Finding the biaxial strain in the (0001) plane at which CdSe (wurtzite) attains a chosen density

I sought the biaxial strain in the (0001) plane at which the density of CdSe (wurtzite) reaches 5.72 g/cm³ within 0.01 g/cm³, using PBEsol calculations in VASP. Calculations can be carried out only at the following settings: -1.6, -0.8, 0, +0.8 and +1.6 %.

I started the search at 0 %, which gave 5.62 g/cm³. Given that stretching a crystal usually lowers its density, and that the value so far was too low, the appropriate next setting was -1.6 %. At this setting I found 5.72 g/cm³. This meets the target: at -1.6 % the value is 5.72 g/cm³, reached after two runs.